Task: find the biaxial strain in the (001) plane at which the volume per atom of Ge4SnTe5 (Cm) reaches 28.8 Å³, within 0.1 Å³. Calculations with PBE in GPAW answer this. At -1.2, 0, +1.2 and +2.4 % a run is possible, and at no other setting.

The first run, at 0 %, gives 29.0 Å³. Because stretching a crystal usually gives it more volume, a value that is too high calls for a move toward -1.2 %. There the result is 28.7 Å³. Close enough to 28.8 Å³. The search stops after two runs. Between the runs, exactly 28.8 Å³ would fall near -0.80 %.